The task is to find the pressure that gives TiSi2O6 (C2) a mean nearest-neighbour distance of 1.641 Å. The result may differ from the target by 0.001 Å. Each run uses PBE in VASP. Calculations are available only at 0, 2.5, 5, 7.5 and 10 GPa.

We begin with a run at 0 GPa. This gives 1.653 Å. At this point the value is too high. The relevant fact is that pressure usually brings the atoms closer together. This points to 2.5 GPa as the next setting. The run gives 1.650 Å. A linear estimate from the last two runs puts the target near 10.0 GPa. The closest setting that can be used is 10 GPa. The run there gives 1.641 Å. This is within the tolerance of the target. The search stops here.

The runs described above are summarized in the next table. Their order is the order in which they were made.

| pressure (GPa) | mean nearest-neighbour distance (Å) |
|---|---|
| 0 | 1.653 |
| 2.5 | 1.650 |
| 10 | 1.641 |